For GaAs (zinc blende), the lattice parameter a depends on the pressure. The aim is a lattice parameter a of 5.6520 Å, within 0.0100 Å. We calculate it with PBE in CP2K. Only the settings 0, 2, 4 and 8 GPa can be computed. Values between them are not available.

We begin at 0 GPa. The result is 5.7626 Å. So far the result is too high. It is known that pressure usually shortens the lattice parameters. The search therefore moves to 4 GPa. The value there is 5.6524 Å. The target of 5.6520 Å is thus met. The search required two runs.